Which of 10 crystals of space group P-4m2 had a longitudinal speed of sound of 4.76 km/s, to within 0.10 km/s, was determined by calculating one candidate at a time with PBE+D3(BJ) in CP2K.

The following table gives the mean nearest-neighbour distance of the candidates, as found in earlier calculations.

```
candidate  mean nearest-neighbour distance (Å)
AlInP2                                   2.420
CdHgTeS                                  2.647
AlInAs2                                  2.516
CdSnAs2                                  2.642
Al2PN                                    2.057
InAlN2                                   1.982
CdHgS2                                   2.550
AlBAs2                                   2.219
AlInB2Sb4                                2.451
B2SbAs                                   2.139
```

The choice of candidates followed earlier results for crystals of space group P-4m2, in which a larger mean nearest-neighbour distance mostly came with a lower longitudinal speed of sound. The first candidate, CdHgTeS, gave a longitudinal speed of sound of 3.07 km/s. A result that low called for a smaller mean nearest-neighbour distance. The next candidate, AlInP2, with a mean nearest-neighbour distance of 2.420 Å, gave 5.86 km/s. From the last two results, a straight line gave a mean nearest-neighbour distance of roughly 2.509 Å for the target. AlInAs2, with 2.516 Å, was nearest among those left and gave 4.74 km/s. This was the crystal that had been looked for, and the search ended.